Among 8 crystals of space group Imm2 that contain phosphorus, we look for one with a minimum direct gap within 0.1 eV of 2.5 eV. Calculations with GLLB-SC in GPAW 26.7.0 are run for one candidate at a time. The structures used here come from an earlier relaxation with PBEsol.

We already know the mean atomic mass of each candidate. The values are these:

| candidate | mean atomic mass (u) |
|---|---|
| Ga2InP3 | 57.9 |
| AlGa2SbP2 | 58.4 |
| Al2GaAs2P | 50.8 |
| GaIn2AsP2 | 72.7 |
| GaIn2P3 | 65.4 |
| Al3AsP2 | 36.3 |
| B3P2N | 18.1 |
| Al2GaAsP2 | 43.4 |

Earlier results for crystals of space group Imm2 that contain phosphorus show that those with a higher mean atomic mass mostly have a smaller minimum direct gap. This guides the choice. We begin with AlGa2SbP2. Its minimum direct gap comes out as 1.4 eV. The value falls short of the target, which points to a crystal with a lower mean atomic mass. Al3AsP2 has 36.3 u, and its calculation gives 2.7 eV. From a straight line through the two latest results, we expect the target near a mean atomic mass of 39.7 u. The nearest remaining candidate is Al2GaAsP2, with 43.4 u, which gives 2.6 eV. Its value matches the target of 2.5 eV within the tolerance, and the search stops after three runs.